### Finding a crystal with a chosen minimum direct gap among crystals of space group Pmm2

Our question: which of 11 crystals of space group Pmm2 has a minimum direct gap of 3.3 eV, within 0.1 eV? We calculate the minimum direct gap for one candidate at a time, with r2SCAN+rVV10 in VASP. Earlier calculations give the mean nearest-neighbour distance of each candidate. They are listed below.

| candidate | mean nearest-neighbour distance (Å) |
|---|---|
| AlBN2 | 1.5335 |
| ScNbPb2O6 | 2.0413 |
| GaBN2 | 1.5411 |
| Ba2TaBiO6 | 2.1299 |
| GaIn3As4 | 2.5436 |
| SiGe | 2.3784 |
| WMo3Te8 | 2.7222 |
| WMo3O8 | 2.0279 |
| AlGaSbP | 2.4613 |
| InBN2 | 1.5962 |
| ZrTiI2N2 | 2.3422 |

Here a rule from crystals of space group Pmm2 helps. As the mean nearest-neighbour distance goes up, the minimum direct gap mostly goes down in these crystals. We choose accordingly. First up: InBN2. We get a minimum direct gap of 0.5 eV. To bring the value up, the next candidate has a smaller mean nearest-neighbour distance: AlBN2 (1.5335 Å). The result is 3.3 eV. We have found the crystal we were looking for. The search is over.